At which strain along [0001] under uniaxial stress does the mean nearest-neighbour distance of Li3AlH6 (R-3) come to 1.780 Å, within 0.001 Å? This was determined from MS2 calculations in GPAW. Within this study, runs can be made at 0, +1, +2 and +3 % and at no other setting.

The first run, at 0 %, gives 1.776 Å.

At this stage the result was too low. It is known that stretching a crystal usually moves its atoms apart, so +1 % was chosen next, giving 1.780 Å.

The result agrees with the target of 1.780 Å within the tolerance, so the search stopped here.